To find which of 9 crystals of space group Cmmm that contain oxygen reaches a transverse speed of sound of 3.672 km/s within 0.060 km/s, the candidates are calculated in turn with MACE-MPA-0+D3(BJ) in MACE 0.3.16.

The candidates are listed below together with their mean atomic mass, which does not need to be calculated.

```
candidate   mean atomic mass (u)
SiTeO4                     36.61
HfSiGe2O8                  39.99
Ba3ZrHf2O9                 66.95
TiSiO4                     23.32
SrCaHf2O6                  58.07
SnTeO4                     51.72
ScTaN2O                    53.98
VGaO4                      30.78
GeTeO4                     44.04
```

The choice of candidates is guided by earlier results for crystals of space group Cmmm that contain oxygen: there, a higher mean atomic mass mostly comes with a lower transverse speed of sound.

1. The first crystal to be calculated is VGaO4, and the result is 4.102 km/s.
2. Since the value is too high, a candidate with a higher mean atomic mass is chosen next. This is SiTeO4, whose mean atomic mass is 36.61 u, and its result is 3.702 km/s.

SiTeO4 meets the target with 3.702 km/s, after two runs.